LuAu (CsCl type): adjusting biaxial strain in the (001) plane to reach a prescribed mean nearest-neighbour distance

This search seeks the biaxial strain in the (001) plane for which LuAu (CsCl type) has a mean nearest-neighbour distance of 3.0635 Å, with a tolerance of 0.0010 Å. Each run is a SevenNet-0 calculation performed in SevenNet. Calculations are available only at the following settings: 0, +1, +2 and +3 %.

The initial setting is 0 %. This gives 3.0583 Å. The result up to this point is too low. Given that stretching a crystal usually moves its atoms apart, the setting +2 % is examined next. It gives 3.0706 Å. A linear estimate from the last two runs places the target near +0.8 %. The closest setting available is +1 %, which yields 3.0639 Å. The target of 3.0635 Å is thereby met within the tolerance, and the search stops here.